## Reaching a set volume per atom in Bi2TeSe2 (R-3m) by changing the strain along [0001] under uniaxial stress

The question is at which strain along [0001] under uniaxial stress the volume per atom of Bi2TeSe2 (R-3m) reaches 32.47 Å³, within 0.03 Å³. We answer it with rVV10 calculations in Quantum ESPRESSO 7.5. Only 0, +1.2, +2.4 and +3.6 % are possible settings for a run here.

Run one, at 0 %: 31.84 Å³.

So far the result is too low. The physics helps here: stretching a crystal usually gives it more volume. Following that, we run +2.4 % and obtain 32.23 Å³.

From the last two runs, a straight line gives about +3.9 %. Closest available is +3.6 %, which gives 32.45 Å³.

That meets the target: +3.6 %, with 32.45 Å³, after three runs.